Which of these 8 sheets that contain phosphorus has an electron affinity of 4.44 eV, give or take 0.03 eV? We go through them one by one, computing the electron affinity with rVV10 in the unnamed plane-wave code. The earlier calculations give us the mean nearest-neighbour distance of every candidate, as the table shows:

| candidate | form | mean nearest-neighbour distance (Å) |
|---|---|---|
| AgBP2S6 | 2 layers | 2.06 |
| GaAsP2Se6 | single layer | 2.38 |
| MgPSe3 | 2 layers | 2.34 |
| BP | 4 layers | 1.86 |
| MnPS3 | single layer | 2.17 |
| SiP | single layer | 2.29 |
| Ge3As2P | 2 layers | 2.45 |
| AlB3P4 | single layer | 1.94 |

So, going by earlier results for sheets that contain phosphorus, a larger mean nearest-neighbour distance mostly means a smaller electron affinity, and that is how the candidate is chosen.

First up is MnPS3, which gives 5.33 eV. The value lies above the target. A crystal with a larger mean nearest-neighbour distance should help, so Ge3As2P (2.45 Å) is next, giving 4.32 eV. Following a straight line through the last two results lands at a mean nearest-neighbour distance near 2.42 Å. GaAsP2Se6, at 2.38 Å, is the nearest remaining match, and it gives 4.44 eV. That settles it: this crystal is the one we were looking for.